Screening crystals that contain phosphorus for a target density of states near the Fermi level

This entry searches 12 crystals that contain phosphorus for a density of states near the Fermi level of 0.252 states/eV per atom within 0.020 states/eV per atom, calculating one candidate at a time by LDA in Quantum ESPRESSO. Before these calculations I relaxed the crystal structures with a different method, rev-vdW-DF2. The mean atomic mass of each candidate is already known and is listed below.

```
candidate           mean atomic mass (u)
AlPN2 (Pmma)                       21.49
MnPTe3 (C2/m)                      93.74
GaBPN (P-6m2)                      31.38
NbPC (R-3m)                        45.30
MoPI (P-6m2)                       84.61
Mn2AsP2 (P6_3/mmc)                 49.35
AlBP2 (Pmma)                       24.93
WMoP2Br2 (P-6m2)                   83.59
HgSnPN (P-6m2)                     91.07
NbWP2Br2 (P-6m2)                   83.08
CrPC (R-3m)                        31.66
CrWP2Cl2 (P-6m2)                   61.45
```

In earlier results for crystals that contain phosphorus, crystals with a higher mean atomic mass mostly had a higher density of states near the Fermi level. I rely on this when picking the next candidate.

For NbPC, the first candidate, the result is 0.523 states/eV per atom. The value exceeds the target. Next comes AlBP2, with a lower mean atomic mass of 24.93 u, and it gives 0.037 states/eV per atom. On a straight line through the last two results the target lies at a mean atomic mass of about 33.94 u, so I go to CrPC, which comes nearest among the rest at 31.66 u. It yields 0.693 states/eV per atom. From the last two results, a straight line points to a mean atomic mass of about 27.14 u. I take GaBPN, whose mean atomic mass of 31.38 u is the closest remaining, and get 0.246 states/eV per atom. So this is the crystal the search was meant to find.